The target is a longitudinal speed of sound of 4.835 km/s, within 0.100 km/s, among 9 crystals that contain silicon. The longitudinal speed of sound is obtained for one candidate at a time from r2SCAN calculations in the unnamed plane-wave code. For each candidate, the volume per atom has been obtained in earlier calculations. These values are as follows.

\begin{tabular}{lr}
\hline
candidate & volume per atom (Å³) \\
\hline
Si3Ge (C2/m) & 20.73 \\
SiGe3Sn2 (Imm2) & 26.00 \\
Hf3TaSiGe (Aem2) & 18.09 \\
ZrCo2Si2 (I4/mmm) & 13.28 \\
SiPb (NiAs type) & 25.08 \\
Si2N2O (Cmc2\_1) & 11.87 \\
ZrTaSi2 (R-3m) & 18.19 \\
Ta3Si (Pm-3n) & 16.56 \\
NbSi2 (I4/mmm) & 14.65 \\
\hline
\end{tabular}

For crystals that contain silicon, earlier results indicate that the longitudinal speed of sound is mostly lower where the volume per atom is larger. The choice of the next candidate follows this. A first calculation for ZrTaSi2 yields 5.466 km/s. With the value too high, Si3Ge is chosen next for its larger volume per atom of 20.73 Å³. Its result is 7.546 km/s. Against the rule of thumb, Si3Ge lies further from the target than the previous candidate. The volume per atom alone therefore does not determine the result, and the search proceeds. Since the value is too high, a candidate with a larger volume per atom follows, namely SiGe3Sn2 with 26.00 Å³. The calculation gives 4.835 km/s. This identifies the crystal sought, after three runs.